**Finding a wanted maximum instantaneous d-shell moment among crystals of two elements**

We search 12 crystals of two elements for one with a maximum instantaneous d-shell moment of 1.629 μB, within 0.060 μB. Each candidate is calculated in turn with PBEsol+DMFT in w2dynamics 1.1.5 on the bands of Quantum ESPRESSO 7.5. All calculations start from structures relaxed with PBEsol. The calculations assume a paramagnet at 600 K. Earlier calculations give the maximum lasting d-shell moment for every candidate, as listed here.

```
candidate	max. lasting moment of a d shell (μB)
Fe5Co (P-62m)	0.395
Fe6Si (R-3m)	2.050
CoPb (P6/mmm)	0.290
Mn3Pt (P6_3/mmc)	0.254
AgRu (P4/mmm)	0.447
Ni3Sn (Cu3Au type)	0.089
MnAl (CsCl type)	1.969
PdSe2 (Pa-3)	0.079
FeSe (NiAs type)	1.557
NiCl3 (R-3c)	0.691
TiAg3 (P6_3/mmc)	0.878
CoNi (R-3m)	0.868
```

In earlier results for crystals of two elements, a larger maximum lasting d-shell moment usually came with a larger maximum instantaneous d-shell moment. The search makes use of this. The search begins with PdSe2. Its calculated maximum instantaneous d-shell moment is 0.895 μB. That falls short. A crystal with a larger maximum lasting d-shell moment is next, namely TiAg3 at 0.878 μB, giving 1.859 μB. A linear estimate from the last two results places the target near a maximum lasting d-shell moment of 0.687 μB. The closest remaining candidate is NiCl3, with 0.691 μB. It gives 1.393 μB. A straight line through the last two results puts the target at a maximum lasting d-shell moment of about 0.786 μB. Of the crystals left, CoNi comes nearest, at 0.868 μB, and gives 1.635 μB. So this is the crystal that matches the target of 1.629 μB, and the search ends.